**A target Debye temperature among crystals that contain barium**

Here the target is a Debye temperature of 331 K, within 7 K. There are 10 crystals that contain barium to choose from. We work through them one at a time with SevenNet-0+D3(BJ) in SevenNet.

The table shows the volume per atom for every candidate, taken from earlier calculations.

| candidate | volume per atom (Å³) |
|---|---|
| BaSr2MgGe2O8 (P-3m1) | 14.1 |
| Ba2AgSbO6 (I4/m) | 14.9 |
| Ba2TaAlO6 (Fm-3m) | 12.8 |
| BaLiCl3 (cubic perovskite) | 23.0 |
| BaTaNO2 (P4mm) | 14.1 |
| Ba2TaAlO6 (P4/mmm) | 13.0 |
| BaSrHf2O6 (Cmmm) | 14.2 |
| BaHfSO2 (P4/mmm) | 17.9 |
| BaLiH3 (cubic perovskite) | 12.3 |
| Ba2LaNbO6 (C2/m) | 16.4 |

For crystals that contain barium, earlier results link volume per atom and Debye temperature. Where the volume per atom is larger, the Debye temperature is mostly lower. That steers the search.

Ba2TaAlO6 (Fm-3m) comes first. Its Debye temperature is 485 K. A larger volume per atom should bring the value down. So we try Ba2LaNbO6, at 16.4 Å³. The result is 333 K. The search ends here. This crystal is the one.